At which share of O replaced by N does the maximum gap near the Fermi level of Sc2O3 (P-3m1) reach 2.757 eV, within 0.040 eV? LDA calculations in CP2K are used to find out. The geometries come from a prior relaxation with PBEsol. Runs are available only at 0, 5.56, 11.11 and 16.67 %.

A first calculation at 16.67 % yields 2.561 eV. With the first run at an end of the range and its result too low, the remaining candidates lie on one side. 5.56 % is run next and gives 2.738 eV. The search is complete after two runs, since this value is within the tolerance.